**Which of the point defects in crystals that contain nitrogen has the wanted substitution energy**

I looked for a substitution energy of 2.912 eV, within 0.200 eV, among 11 point defects in crystals that contain nitrogen. Each candidate was calculated in turn, using PBEsol in VASP.

Earlier calculations give the change in volume per atom for each candidate:

| candidate | crystal structure | defect | change in volume (%) |
|---|---|---|---|
| Sc3Ta3Al2N2 | Amm2 | Ga-doped, cell of 30 atoms | −0.407 |
| Zr2CN | R-3m | B-doped, cell of 28 atoms | 0.813 |
| B4PN3 | Pmm2 | Te-doped, cell of 32 atoms | 3.939 |
| GaInAsN | P3m1 | Pb-doped, cell of 36 atoms | 1.465 |
| Ti2CN | P4/mmm | Se-doped, cell of 32 atoms | 4.595 |
| P3N5 | Imm2 | Si-doped, cell of 32 atoms | 0.793 |
| Nb4Al2CN | P-3m1 | Bi-doped, cell of 32 atoms | 2.824 |
| NbN | WC type | Zr-doped, cell of 36 atoms | 0.634 |
| HfTi3N4 | R-3m | Zr-doped, cell of 32 atoms | 1.778 |
| ZrHfTi2N4 | I4/mmm | Ta-doped, cell of 32 atoms | −0.643 |
| ScAlGaN3 | I4mm | Cd-doped, cell of 30 atoms | 2.505 |

The choice follows a trend seen for point defects in crystals that contain nitrogen: where the change in volume per atom is larger, the substitution energy is mostly higher too.

Zr-doped NbN came first, with a result of −0.262 eV. That falls short. A crystal with a larger change in volume per atom should help, so I ran Bi-doped Nb4Al2CN, whose change in volume per atom is 2.824 %. It gave 5.361 eV. A straight line through the last two results puts the target at a change in volume per atom of about 1.870 %. Of those left, Zr-doped HfTi3N4 comes nearest, at 1.778 %. It gave 0.206 eV. Drawing a straight line through the last two points gives a change in volume per atom of roughly 2.327 %. Cd-doped ScAlGaN3, at 2.505 %, is the nearest one left. It gave 2.853 eV. That matches 2.912 eV within the tolerance. This is the one. It took four runs.